Reaching a chosen transverse strain in Ti2SnC (P6_3/mmc) by adjusting the strain along [0001] under uniaxial stress

For Ti2SnC (P6_3/mmc), the strain along [0001] under uniaxial stress giving a transverse strain of 0.48 % within 0.04 % is sought through LDA calculations in VASP. Runs are available at -2, -1, +1 and +2 % and at no intermediate values.

Initially, at +1 %, the value is −0.22 %.

Because a crystal that is stretched in one direction usually shrinks across it, a result that is too low points to −2 % as the next setting. This run gives 0.46 %. The result agrees with the target of 0.48 % within the tolerance, and the search is complete.